Adjustment of the pressure to reach a chosen lattice parameter a for TiIr3 (Cu3Au type)

The aim here is to find the pressure at which TiIr3 (Cu3Au type) has a lattice parameter a of 3.8327 Å, within 0.0020 Å, using MS-B86bl calculations in VASP 6.6.1. The permitted settings are fixed at 0, 2, 4, 6 and 8 GPa, and no other values can be requested.

At 0 GPa, the initial run yields 3.8362 Å. At this point the result is too high. It is known that pressure usually shortens the lattice parameters, so the search moves to 2 GPa, obtaining 3.8285 Å. Between 0 GPa and 2 GPa, which are neighbours among the available settings, the result passes through 3.8327 Å without either run landing within the tolerance. The closest result is 3.8362 Å, from 0 GPa. Interpolating linearly gives an estimate of about 0.9 GPa.